### Al4As3P (Pmm2): search over biaxial strain in the (001) plane for a target volume per atom

I am searching for the biaxial strain in the (001) plane that brings the volume per atom of Al4As3P (Pmm2) to 22.0 Å³, within 0.1 Å³. Each run is an r2SCAN+D3(BJ) calculation in GPAW 26.7.0. Runs are possible at 0, +1, +2 and +3 % and at no other setting.

First setting tried: +1 %. Result: 22.3 Å³. So far the result is too high. I know that stretching a crystal usually gives it more volume, so the next setting to try was 0 %. It gave 22.0 Å³. Good enough: the result is within tolerance, and I made two runs in total.